**Finding a crystal with a set defect formation energy among oxygen vacancies**

This search covers 12 oxygen vacancies. It looks for a defect formation energy of 4.09 eV, within 0.20 eV. Each run is an r2SCAN calculation in VASP 6.6.1 for a single candidate. The following table gives the outward shift of the neighbours of the candidates. These values come from earlier calculations.

| candidate | crystal structure | defect | mean outward shift of neighbours (Å) |
|---|---|---|---|
| Rb3TaO8 | I-42m | O vacancy (site 1 of 2), cell of 23 atoms | −0.803 |
| TiSiO4 | C2/m | O vacancy (next to 3 Si), cell of 35 atoms | 0.226 |
| BiSbO4 | Cmmm | O vacancy (3-fold site), cell of 23 atoms | −0.171 |
| CrGaO3 | R3c | O vacancy, cell of 39 atoms | −0.078 |
| ZrHfO4 | Pc | O vacancy (site 1 of 4), cell of 23 atoms | 0.009 |
| Ta3NbO10 | Pm | O vacancy (site 8 of 10), cell of 27 atoms | 0.761 |
| Si3SnO8 | Immm | O vacancy (site 2 of 3), cell of 35 atoms | −0.177 |
| K4Br2O | I4/mmm | O vacancy, cell of 34 atoms | 0.193 |
| Si2GeSnO8 | C2 | O vacancy (site 3 of 4), cell of 23 atoms | −0.293 |
| HfWO5 | C2 | O vacancy (next to 2 W), cell of 27 atoms | 0.288 |
| MgSe2O5 | Pbcn | O vacancy (site 2 of 3), cell of 31 atoms | −0.133 |
| MgCO3 | R-3c | O vacancy, cell of 39 atoms | −0.168 |

The choice of candidates relies on earlier results for oxygen vacancies. There, the defect formation energy mostly rises with the outward shift of the neighbours. Those with a larger outward shift of the neighbours mostly have a higher defect formation energy. The O vacancy in Ta3NbO10 is calculated first. It gives 6.28 eV. The value lies above the target. So the next candidate should have a smaller outward shift of the neighbours. The O vacancy in HfWO5 is chosen, at 0.288 Å. Its result is 5.81 eV. Since the value is too high, the O vacancy in ZrHfO4 follows. Its outward shift of the neighbours of 0.009 Å is smaller. The calculation gives 6.86 eV. The rule of thumb fails for the O vacancy in ZrHfO4. Its result lies further from the target. Other factors besides the outward shift of the neighbours matter. Since the value is too high, the O vacancy in Si2GeSnO8 follows. Its outward shift of the neighbours of −0.293 Å is smaller. The calculation gives 4.21 eV. The tolerance is met. This crystal is the result of the search.